Setting the mean nearest-neighbour distance of KCuH2O2 (C2) by adjusting the pressure

I want the pressure at which KCuH2O2 (C2) has a mean nearest-neighbour distance of 1.3930 Å, to within 0.0004 Å. To find it, I run PBEsol calculations in Quantum ESPRESSO 7.5. For the calculations, I am limited to 0, 2.5, 5 and 10 GPa.

Starting at 0 GPa, I get 1.4011 Å. With the value too high, I use the fact that pressure usually brings the atoms closer together and pick 2.5 GPa next. This gives 1.3952 Å. Since the last step helped but did not reach the target, I go further, to 5 GPa. The result is 1.3930 Å. I am now within the tolerance of the target and stop after three runs.

For reference, here are all the runs described above, in the order they were carried out.

```
pressure (GPa)  mean nearest-neighbour distance (Å)
0                                            1.4011
2.5                                          1.3952
5                                            1.3930
```